Which of 13 crystals of four elements has a minimum direct gap of 1.15 eV within 0.10 eV? To answer this, the minimum direct gap was calculated candidate by candidate using r2SCAN in VASP 6.6.1. The calculations used crystal structures that had been relaxed with PBE.

Each candidate is listed below with its mean atomic mass, which was available before the search.

```
candidate   structure  mean atomic mass (u)
Na2TaSbO6         R-3                  44.5
Sc2GaInN4       I-4m2                  41.3
NbAlPb2O6      P4/mmm                  63.0
Ga2InAsP2        Imm2                  65.2
BaSrSb4O12       P2/m                  50.2
Sr2HfSnO6        I4/m                  56.8
Zr2HfTiO8        Cmmm                  44.7
ZrHfGe2O8        C2/m                  45.2
BaCaTi2O6        Pmm2                  36.9
HfSi2SnO8          C2                  40.1
SnPb2Se2S        P3m1                 120.5
AlIn3As2P2       Amm2                  72.9
Lu2GaInO6       P-6m2                  63.0
```

Within crystals of four elements, earlier results link a higher mean atomic mass to a smaller minimum direct gap in most cases. The candidates were chosen on this basis.

Starting with SnPb2Se2S, the minimum direct gap comes out as 0.38 eV. To raise the result, a candidate with a lower mean atomic mass was selected: AlIn3As2P2, with 72.9 u. It gives 0.85 eV. Linear estimate: a mean atomic mass of about 42.5 u. Nearest remaining candidate: Sc2GaInN4, with 41.3 u. Result: 2.04 eV. Connecting the last two results by a straight line gives a mean atomic mass of about 64.9 u for the target. The next candidate, Ga2InAsP2 (65.2 u), gives 0.91 eV. The result is too low. The next candidate, NbAlPb2O6, has a lower mean atomic mass (63.0 u) and gives 1.22 eV. The result matches the target of 1.15 eV within the tolerance, so this is the crystal sought.